Identifying which of the crystals that contain oxygen meets a set longitudinal speed of sound

Calculations with MACE-MPA-0+D3(BJ) in MACE 0.3.16 were run on one candidate at a time to find which of 11 crystals that contain oxygen had a longitudinal speed of sound of 6.63 km/s, within 0.10 km/s.

Each candidate is listed below with its mean atomic mass, which was known before the search.

```
candidate,mean atomic mass (u)
SiGeSn2O8 (I-4),38.84
HfO2 (I4_1/amd),70.16
CaSbAsO6 (P312),36.97
KNa5Sb2O8 (P2),32.85
Cs3RbAs4O8 (Pm),56.99
La5YO9 (P3m1),61.83
Lu3GaO6 (R3),69.06
GeC3O8 (C2),19.72
MgSn5O6 (Cm),59.49
ScAlBi2O6 (R3),58.59
NaTaSO2 (P4/mmm),53.60
```

Candidates were picked using a trend seen in earlier results for crystals that contain oxygen, where those with a higher mean atomic mass mostly showed a lower longitudinal speed of sound.

The search began with ScAlBi2O6, whose longitudinal speed of sound came out as 4.95 km/s. The value was too low. The search moved to a lower mean atomic mass with SiGeSn2O8 (38.84 u), which gave 6.76 km/s. Since the last result exceeded the target, NaTaSO2 was tried next, as its mean atomic mass of 53.60 u was higher. It gave 6.58 km/s. With a result within the tolerance around the target of 6.63 km/s, this crystal was taken as the match after three runs.